A shear modulus of 90.07 GPa, within 1.00 GPa, is sought among 10 crystals of space group R32 that contain oxygen. For this purpose, the candidates are calculated individually with the unnamed plane-wave code at the r2SCAN level. Earlier calculations provide the formation energy of every candidate, as summarised in the table below.

| candidate | formation energy (eV/atom) |
|---|---|
| AlInO3 | −2.48 |
| YInO3 | −2.80 |
| LiTa2AgO6 | −2.56 |
| ZnSnO3 | −1.72 |
| YGaO3 | −2.82 |
| YTlO3 | −2.27 |
| GaInO3 | −1.90 |
| YAlO3 | −3.38 |
| ScAlO3 | −3.49 |
| ScGaO3 | −2.91 |

For crystals of space group R32 that contain oxygen, a higher formation energy has been found in earlier results to go mostly with a lower shear modulus, and the selection was guided accordingly.

A first calculation is performed for YTlO3 and yields a shear modulus of 43.24 GPa. As the value falls short of the target, a candidate with a lower formation energy is chosen, namely ScAlO3 (−3.49 eV/atom), which yields 112.15 GPa. A linear estimate from the two most recent results points to a formation energy of about −3.10 eV/atom. The nearest remaining candidate is ScGaO3, with −2.91 eV/atom, for which 90.09 GPa is obtained. This is within the tolerance of the target, 90.07 GPa, and this crystal is therefore identified as the one sought. The search ended after three runs.